Screening band gaps of crystals of four elements

Goal: find, among 9 crystals of four elements, a crystal whose band gap is 5.57 eV within 0.20 eV. Calculations use HSEsol in VASP, one candidate at a time. No relaxation was part of these runs. The structures had already been relaxed with PBE.

Below, each candidate with its mean atomic mass, which is known beforehand.

```
candidate          mean atomic mass (u)
CaNiSi2O6 (C2/c)                  25.09
Si4Ge6SnPb (C2)                   72.84
Li2TiPbO4 (I-4m2)                 41.62
Sr2TiSnO6 (Fm-3m)                 43.78
GaInCu2O4 (P-3m1)                 46.95
Ba2SrBiP (P4/mmm)                120.45
GeSnBi2O7 (Imma)                  65.57
KLiHfN2 (P-4m2)                   50.51
CdSnSbN (P3m1)                    91.72
```

Among crystals of four elements, a higher mean atomic mass has mostly gone with a smaller band gap in earlier results, so the choice is made with that in mind.

GaInCu2O4 is calculated first and gives 1.62 eV. Too low. Next is CaNiSi2O6, which has a lower mean atomic mass (25.09 u), giving 5.52 eV. This is the crystal we were looking for, so the search stops here.